This section follows a search for the thickness of a hydrogen-capped film with (11-20) faces that gives SiGe3 (P3m1) an electron affinity of 3.25 eV, within 0.03 eV, the electron affinity being calculated with HSE06 in VASP. The geometries on which these values rest were obtained earlier by relaxation with PBEsol. The calculations, however, can be carried out only at the settings 5.9, 7.9, 9.9 and 11.8 Å, and the answer must therefore be sought among these values.

The search opens with a run at 7.9 Å, which gives 3.01 eV.

This is too low, and since a single run does not show which way to go, a second run is made at 9.9 Å. It gives 3.12 eV.

Moving on in the same direction, as the last step did not go far enough, we reach 11.8 Å, where the calculation gives 3.25 eV.

At 11.8 Å the value of 3.25 eV is close enough to 3.25 eV, and the search is complete after three runs.